This section describes a search for the strain along [001] under uniaxial stress at which the calculated band gap of ZrO2 (P4_2/nmc) equals 5.63 eV within 0.01 eV. All runs used G0W0@PBE as implemented in ABINIT 10.8.3. All calculations used structures that had been relaxed beforehand with PBEsol. Runs are available at -1, 0, +1 and +2 % and at no other settings.

We began at 0 %, which yields 5.55 eV. As the result lies below the target and one point alone does not show which way to proceed, we tried +2 % next, obtaining 5.63 eV. This meets the target within the tolerance, and the search is therefore complete.